This example shows how to search 8 point defects in crystals that contain magnesium for a defect formation energy of 2.59 eV, to within 0.10 eV, by calculating the defect formation energy of one candidate at a time with WC in SIESTA.

Earlier calculations provide the following values of the maximum shift of a host atom for the candidates.

```
candidate   crystal structure                                                                         defect  max. shift of a host atom (Å)
MgCd2S3                  P3m1                                     S vacancy (next to 4 Cd), cell of 23 atoms                          0.729
LiMg2Pt                  R-3m     Mg-on-Pt antisite, +2% biaxial strain in the (111) plane, cell of 32 atoms                          0.162
MgZn2O3                  C2/m                                     Zn vacancy (site 2 of 2), cell of 23 atoms                          0.129
MgCdTe2                  P3m1                                            Cd-on-Mg antisite, cell of 36 atoms                          0.026
Mg2Ge            antifluorite                                            Ge-on-Mg antisite, cell of 24 atoms                          0.011
Mg3Zn2CdO6               P3m1                              Zn-on-Mg antisite (site 2 of 3), cell of 36 atoms                          0.027
MgZnO2                 P4/mmm  Mg-on-Zn antisite, −0.75% biaxial strain in the (001) plane, cell of 32 atoms                          0.027
Mg2ZnCdTe4                 Cm                     Te vacancy (next to 1 Cd, 2 Mg and 1 Zn), cell of 31 atoms                          1.343
```

A helpful pattern from earlier results on point defects in crystals that contain magnesium is that a larger maximum shift of a host atom usually comes with a higher defect formation energy. We follow it when choosing.

The search starts with the Ge-on-Mg antisite in Mg2Ge, for which we obtain 0.71 eV.

Since the value is too low, we look for a larger maximum shift of a host atom. The Mg-on-Pt antisite in LiMg2Pt has 0.162 Å, and its result is 2.57 eV.

This is within the tolerance, so this crystal is the one we were looking for.